Which biaxial strain in the (0001) plane gives NaAuC2N2 (R-3) a minimum direct gap of 1.29 eV, within 0.01 eV? Runs with PBEsol in VASP settle it. Calculations can be done at -1, -0.5, 0, +0.5 and +1 % and at no other setting.

First run: 0 %, result 1.22 eV. The result is too low, and a single run cannot tell which way to move. At −0.5 % it is 1.16 eV. A straight line through the last two runs reaches the target at about +0.58 %. The nearest available setting is +0.5 %, which gives 1.28 eV. The result lies within the tolerance, so no further run is needed.